# Effect of biaxial strain in the (001) plane on the minimum direct gap of Si3SnO8 (Immm)

The question is which biaxial strain in the (001) plane brings the minimum direct gap of Si3SnO8 (Immm) to 3.51 eV, within 0.04 eV. It is answered with PBE in GPAW 26.7.0. Values are available at -3, -2, -1 and 0 %. Other settings have no entries.

Run 1 is at 0 %. The result is 3.25 eV. The first result, from an end setting, was too low. Settings on one side are all that is left. We try -1 % next. The result is 3.51 eV. That is within the tolerance. In total the search took two runs.